### Finding a crystal with a given bulk modulus among crystals of space group R-3

This search covers 11 crystals of space group R-3. The target bulk modulus is 91 GPa, with a tolerance of 5 GPa. One candidate at a time is calculated with PET-OMat-S, using UPET.

Earlier calculations give the volume per atom of each candidate. The table lists them.

| candidate | volume per atom (Å³) |
|---|---|
| TiFeBi2O6 | 13.034 |
| AlRuBi2O6 | 11.925 |
| Li3SbSe3 | 23.422 |
| RbAgC2N2 | 27.810 |
| AlFeBi2O6 | 11.973 |
| Pd4PtRuBi6 | 22.866 |
| V3CrTe6 | 24.947 |
| V6WN7 | 9.019 |
| PdPtF6 | 13.931 |
| Hf3Ni4 | 15.155 |
| Al10CoMo | 15.119 |

For crystals of space group R-3, earlier results link volume per atom and bulk modulus. When the volume per atom is larger, the bulk modulus is mostly lower. This guides the search. First, V3CrTe6 is calculated. Its bulk modulus is 47 GPa. The value is too low. We therefore choose a crystal with a smaller volume per atom. That crystal is Pd4PtRuBi6, with 22.866 Å³. It gives 90 GPa. This value is close enough to 91 GPa. The search is complete after two runs.